Identification of a crystal with a specified formation energy among crystals that contain magnesium

Among 14 crystals that contain magnesium, a crystal is sought whose formation energy is -1.940 eV/atom, to within 0.070 eV/atom. For this purpose the formation energy is calculated candidate by candidate with r2SCAN using VASP.

Earlier calculations provide the mean nearest-neighbour distance for every candidate. These values are collected in the following table.

```
candidate,mean nearest-neighbour distance (Å)
Mg2CdWO6 (Imm2),1.929
Y2MgC2 (P-6m2),2.330
MgCdSeS (P3m1),2.531
MgZn3O4 (Cmmm),2.119
Sr2MgTeO6 (P4/mmm),2.057
Mg3Cd3Te5Se (P3m1),2.758
LaYMgO4 (Aem2),2.095
Mg5CdO6 (Cm),1.980
MgSiN2 (R3m),1.779
Mg3Te2Se (P3m1),2.679
BaMg2AsP (P3m1),2.776
MgAlInO4 (Imma),1.973
MgHgSe2 (P6_3mc),2.606
Mg3Zn2Cd3O8 (Pmm2),2.125
```

Among crystals that contain magnesium, earlier results indicate that the formation energy is mostly higher where the mean nearest-neighbour distance is larger. The candidates are selected with this in mind.

1. As the first candidate, Mg5CdO6 is taken. Its formation energy comes out as -2.614 eV/atom.
2. The value is too low. The next candidate is therefore Mg3Zn2Cd3O8, whose mean nearest-neighbour distance is larger, at 2.125 Å, and for which -1.938 eV/atom is obtained.

This crystal meets the target of -1.940 eV/atom within the tolerance and is thus the one that was sought. The search required two runs.